Minimum direct gap across crystals of three elements: search for a target value

Among 10 crystals of three elements, I searched for one whose minimum direct gap is 3.629 eV to within 0.100 eV. Each candidate was calculated separately with rMS-RPBEl in VASP. All structures used here had first been relaxed with HSE06. The table below lists the mean atomic mass of each candidate, which was already known.

| candidate | mean atomic mass (u) |
|---|---|
| ZrCdO3 (R-3) | 50 |
| VInO4 (I4_1/a) | 38 |
| Ga2B3N5 (Cm) | 24 |
| Ag2SeO4 (Fddd) | 51 |
| CdZnS2 (I-42d) | 60 |
| MgZrO3 (R-3) | 33 |
| SrW2O6 (C2/m) | 61 |
| Hf2CN4 (P-3m1) | 61 |
| SrSnO3 (I4/mcm) | 51 |
| ScInS2 (P6_3/mmc) | 56 |

Among crystals of three elements, earlier results indicate that a higher mean atomic mass usually comes with a smaller minimum direct gap. This tells me which candidate to try.

I started with CdZnS2 and obtained 1.876 eV.

Since the value falls short of the target, I took ZrCdO3, whose mean atomic mass is lower at 50 u. The result was 3.654 eV.

That matches the target of 3.629 eV within the tolerance, so this is the crystal I was after.